Searching crystals with the zinc-blende structure for a wanted band gap

The question is which of 14 crystals with the zinc-blende structure has a band gap of 0.4 eV, within 0.1 eV. The band gap is calculated for one candidate at a time with rSCAN in VASP.

Below, the candidates are listed with their volume per atom, taken from earlier calculations.

| candidate | volume per atom (Å³) |
|---|---|
| AlN | 10.4 |
| ZrC | 16.4 |
| MgTe | 33.7 |
| ZnSe | 22.7 |
| CdTe | 35.4 |
| InP | 25.7 |
| ZnS | 19.5 |
| BeTe | 22.6 |
| GaSb | 28.9 |
| GaBi | 32.2 |
| BeSe | 17.1 |
| InSb | 35.3 |
| GePb | 32.2 |
| BeS | 14.3 |

Among crystals with the zinc-blende structure, the volume per atom and the band gap have mostly moved in opposite directions in earlier results: where the volume per atom is larger, the band gap is usually smaller. The search uses this as a guide.

The first candidate is AlN, and its band gap comes out as 3.9 eV. Too high, so I pick GaBi, whose volume per atom is larger at 32.2 Å³. Its result is 0.0 eV. The last two results, on a straight line, call for a volume per atom near 30.0 Å³. GaSb comes closest with 28.9 Å³ and gives 0.4 eV. That matches the target of 0.4 eV, and the search stops after three runs.